This report tracks a search: we vary the pressure for TlBiS2 (R-3m) until its elastic constant C33 reaches 71.80 GPa within 1.00 GPa, calculating with PBEsol in VASP 6.6.1. At present the workflow accepts just the settings 0, 2, 4 and 6 GPa.

At 0 GPa, the first calculation yields 63.51 GPa. At the outermost setting the first run gives a value that is too low. The remaining candidates all lie on one side, and the next run, with 4 GPa, gives 81.02 GPa. The last two runs define a straight line that meets the target at roughly 1.9 GPa. We take 2 GPa, the nearest available setting, and obtain 72.27 GPa. The result matches 71.80 GPa within the tolerance, and the search stops after three runs.